The density is to be 5.272 g/cm³, within 0.090 g/cm³, for one of 11 crystals that contain phosphorus. Candidates are calculated singly with MACE-MPA-0+D3(BJ), using MACE 0.3.16.

The table gives the known mean atomic mass of each candidate.

```
candidate	mean atomic mass (u)
In4As3P (P-43m)	89.38
In8AsP7 (Cm)	75.64
AlPO4 (I-4)	20.33
Ga4SbAsP2 (R3m)	67.19
GaIn3As2P2 (P-4m2)	78.25
Ga4AsP3 (Amm2)	55.84
Al8As5P3 (P2)	42.71
Ga8As5P3 (P2)	64.08
Al7Ga2InP10 (Pm)	37.64
Al4GaP5 (Imm2)	33.25
Al2InP3 (Imm2)	43.62
```

Earlier results suggest that, for crystals that contain phosphorus, a higher mean atomic mass usually comes with a higher density, so we choose accordingly.

Starting with Al4GaP5, the calculated density is 2.737 g/cm³. The value is too low. Moving to a higher mean atomic mass, GaIn3As2P2 (78.25 u) gives 5.050 g/cm³. The linear estimate for the mean atomic mass is about 82.57 u. The nearest candidate left is In4As3P (89.38 u), giving 5.309 g/cm³. That is close enough to the target, so this crystal is the answer.